Which biaxial strain in the (100) plane yields an in-plane stress of -7.749 GPa (within 1.000 GPa) for Zr2SiGeO8 (I-4)? We answer with rigid-ion Morse calculations in LAMMPS 22 Jul 2025. Only -2, -1, +1 and +2 % are available as settings for the runs.

A first run at -1 % returns -4.775 GPa. The current result is too high. We use the fact that more stretching needs more tensile stress and choose -2 % as the next setting. This run gives -10.054 GPa. The search ends without a match. Settings -2 % and -1 % lie next to each other and enclose the target -7.749 GPa, yet both miss the tolerance. We report -2 % as the closest, at -10.054 GPa, and estimate by linear interpolation that the target corresponds to about -1.6 %.